# Strain along [100] under uniaxial stress needed for a given volume per atom of WMoTe2Se2 (Pm)

Which strain along [100] under uniaxial stress gives WMoTe2Se2 (Pm) a volume per atom of 23.491 Å³, within 0.020 Å³? Runs with rev-vdW-DF2 in VASP are used to find it. Runs are available only at -2, -1, 0, +1 and +2 %.

The first setting is −1 %. It gives 23.335 Å³. So far the result is too low. Because stretching a crystal usually gives it more volume, the search moved to 0 %. That run gave 23.418 Å³.

The last two runs, joined by a straight line, point to about +0.9 %. The next run is at +1 %, the nearest setting. It gives 23.500 Å³. No further runs are needed. The tolerance is met.